**Finding the biaxial strain in the (010) plane that gives ZrTiSi4 (Pmmn) a chosen volume per atom**

Here the volume per atom of ZrTiSi4 (Pmmn) should come out at 16.09 Å³, within 0.03 Å³. The unknown is the biaxial strain in the (010) plane. We search for it with PBE runs in CP2K. Only a fixed set of settings is allowed: 0, +1, +2 and +3 %.

A first calculation at 0 % gives 15.63 Å³.

The result so far is too low. Physics gives a guide here: stretching a crystal usually gives it more volume. Following it, we choose +2 % and obtain 16.09 Å³. That is close enough to 16.09 Å³. The search stops after two runs.